**Finding the biaxial strain in the (0001) plane at which C (P6_3/mmc) reaches a target elastic constant C13**

Calculations with rev-vdW-DF2 in Quantum ESPRESSO are used to find the biaxial strain in the (0001) plane at which the elastic constant C13 of C (P6_3/mmc) equals −15 GPa within 1 GPa. The available settings are -1.2, 0, +1.2 and +2.4 %. No other setting can be run.

First, 0 %: the run gives −4 GPa. That lies above the target. To find the direction, a second run is made at −1.2 %, and it gives 3 GPa. A linear estimate puts the target at roughly +1.9 %, so the next run is at +2.4 %, the closest setting. It gives −17 GPa. With the target between the results at 0 % and +2.4 %, the run at +1.2 % follows and gives −11 GPa. The search ends without a match. The target of −15 GPa lies between the results for +1.2 % and +2.4 %, which are adjacent settings, yet both miss the tolerance. Of the two, +2.4 % comes closest with −17 GPa. Linear interpolation puts the target near +2.0 %.